The problem is to find the biaxial strain in the (100) plane at which the minimum direct gap of GaAlN2 (Pmn2_1) reaches 3.11 eV, within 0.03 eV. Calculations with PBEsol in Quantum ESPRESSO are used to answer it. The admissible settings for a run are -3, -1.5, 0, +1.5 and +3 %. No other values can be treated.

Starting at +1.5 %, we obtain 2.62 eV. Because the value is too low and its dependence on the setting is not yet known, a second run follows at +3 %. It gives 2.32 eV. A straight line through the last two runs reaches the target at about -0.9 %. The nearest available setting is -1.5 %, which gives 3.09 eV. The result is within the tolerance, so the target of 3.11 eV is met and no further runs are needed.